For MgZn5S6 (Cm), the aim is to locate the pressure at which the band gap equals 2.25 eV within 0.03 eV. The runs below were done with PBE in VASP. Calculations for this entry are available only at 0, 2, 4, 6 and 8 GPa.

At 6 GPa, the starting point, the calculation yields 2.53 eV. That is above the target, but one run alone does not reveal the direction to take. A second run at 8 GPa yields 2.63 eV. A linear estimate from the last two results puts the target near 0.4 GPa, so the next run is at 0 GPa, the closest setting available, and gives 2.20 eV. The results at 0 GPa and 6 GPa enclose the target. The run at 4 GPa, which lies between them, comes out at 2.44 eV. Since the target falls between the values found at 0 GPa and at 4 GPa, 2 GPa is tried next. It gives 2.33 eV. Between the neighbouring settings 0 GPa and 2 GPa the result passes the target of 2.25 eV, but neither of them lands within the tolerance. The best available is 0 GPa, which gives 2.20 eV, and a straight line drawn between the two results meets the target at about 0.8 GPa.